Calculations with PBE in SIESTA determine at which strain along [1-100] under uniaxial stress the band gap of SiC (R3m) reaches 1.851 eV, to within 0.020 eV. The geometries used here were relaxed with PBEsol in an earlier step. No setting other than -3, -2, -1 and 0 % can be run.

A first calculation at -3 % returns 1.405 eV. Starting from an end of the range gave a value that was too low. All remaining settings lie on one side, and -2 % is next. The result is 1.559 eV. A straight line through the last two runs reaches the target at about -0.1 %. The nearest available setting, 0 %, gives 1.844 eV. The value falls within the tolerance, and no further runs are needed.